The question: which of 12 crystals that contain lanthanum has a band gap of 1.331 eV, within 0.200 eV? We calculate the band gap with PBE in SIESTA 5.4.2, one candidate at a time. The geometries come from an earlier relaxation with r2SCAN. We start from the known mean atomic mass of each candidate:

```
candidate,mean atomic mass (u)
La3Al (P6_3/mmc),110.93
La3YO6 (Cm),60.16
La2Al3BiO9 (P-3m1),47.45
La2AlBiO6 (P4/mmm),60.98
LaScO3 (cubic perovskite),46.37
La2YAl3O9 (P-3m1),39.44
LaAlO3 (R-3c),42.78
LaNbO4 (P-4m2),49.30
LaHfNO2 (Pmma),72.68
NaLaZr2O6 (Fm-3m),44.03
LaAuSn (P6_3mc),151.53
LaAuGe (P6_3mc),136.17
```

Earlier results give a guide for crystals that contain lanthanum: when the mean atomic mass is higher, the band gap is mostly smaller. Starting with La2YAl3O9, we get 3.245 eV. Too high, so we move to a higher mean atomic mass and try LaHfNO2 (72.68 u), which gives 1.313 eV. That matches 1.331 eV within the tolerance, so this crystal is our answer.